We seek the biaxial strain in the (0001) plane that brings the volume per atom of MoS2 (P6_3/mmc) to 18.016 Å³, within 0.020 Å³, using MACE-MPA-0+D3(BJ) calculations in MACE 0.3.16. Only the settings -0.5, 0, +0.5 and +1 % are available for calculation.

Starting at 0 %: 17.756 Å³. The value so far is too low. Since stretching a crystal usually gives it more volume, the next setting is +1 %, on the side this indicates. It gives 18.028 Å³. That meets the target of 18.016 Å³ within the tolerance, so no further run is needed. Interpolating between the runs gives about +0.956 % for exactly 18.016 Å³.